We asked at which biaxial strain in the (0001) plane the density of NbN (NiAs type) reaches 7.96 g/cm³, to within 0.01 g/cm³, and answered this with SevenNet-0 calculations in SevenNet. The setting can take only the values -1, 0, +1 and +2 %, and no other values were available for the calculations.

At 0 %, the first calculation yields 8.10 g/cm³. Our value is too high. We know that stretching a crystal usually lowers its density, so the next setting to try is +2 %, and it yields 7.96 g/cm³. The result falls within the tolerance, which completes the search after two runs.